This section seeks the biaxial strain in the (010) plane that brings the minimum direct gap of Mg4Zn3O7 (Imm2) to 2.24 eV, within 0.01 eV. The calculations are done with AM05 in SIESTA 5.4.2. All calculations start from structures relaxed earlier with PBE. Only the settings 0, +1, +2 and +3 % were available for the runs.

A first run is made at 0 % and gives 2.30 eV.

A value that is too high at an end of the range leaves just one direction to go. So the search moves to +1 %. This run gives 2.25 eV.

Since this result is close enough to the target of 2.24 eV, the search ends.